**Worked example: tuning the mean nearest-neighbour distance of ZnSiN2 (R3m) through the biaxial strain in the (0001) plane**

The task in this exercise is to find the biaxial strain in the (0001) plane that brings the mean nearest-neighbour distance of ZnSiN2 (R3m) to 1.7845 Å, to within 0.0010 Å, using PBE as implemented in VASP. Calculations are available only at the following settings: -1.6, -0.8, 0, +0.8 and +1.6 %.

To start, we try -1.6 %, which gives 1.7795 Å. Physics tells us that stretching a crystal usually moves its atoms apart. With the current value too low, the search moves to 0 %, which gives 1.7902 Å. Next, a straight line through the two latest points suggests about -0.85 %. The nearest available choice, -0.8 %, yields 1.7848 Å. Since this result is within the tolerance of the target, no further run is needed.

All of the runs discussed in the steps above are summarised in the table that follows, in the order they were made.

\begin{tabular}{lr}
\hline
strain (\%) & mean nearest-neighbour distance (Å) \\
\hline
-1.6 & 1.7795 \\
0 & 1.7902 \\
-0.8 & 1.7848 \\
\hline
\end{tabular}